**A chosen formation energy sought among crystals of space group R-3m**

For 11 crystals of space group R-3m, the aim was to find one with a formation energy of -2.2234 eV/atom, within 0.1000 eV/atom. The formation energy was obtained one candidate at a time, with r2SCAN in GPAW 26.7.0.

Known values of the mean atomic mass for all candidates are listed below.

| candidate | mean atomic mass (u) |
|---|---|
| SnPb | 163 |
| Ge5SnN8 | 42 |
| Zn2Al3InO8 | 32 |
| NaHg | 112 |
| BaGe3 | 89 |
| Ga2TeS | 75 |
| BaAgF6 | 45 |
| CsMgCl3 | 53 |
| MoSn3S8 | 59 |
| La4HfTi3O14 | 50 |
| Co4CuPt3O8 | 63 |

In the search, use was made of earlier results for crystals of space group R-3m, which show that a higher formation energy is mostly found together with a higher mean atomic mass.

A value of -3.6326 eV/atom was obtained for La4HfTi3O14, the first candidate.

Too low a result was obtained, and the next candidate, Ga2TeS, was picked for its higher mean atomic mass of 75 u. Its result is -0.2965 eV/atom.

Too high a result was obtained, and the next candidate, CsMgCl3, was picked for its lower mean atomic mass of 53 u. Its result is -2.2804 eV/atom.

This agrees with the target of -2.2234 eV/atom within the tolerance, and the search was concluded with this crystal. In total, three runs were made.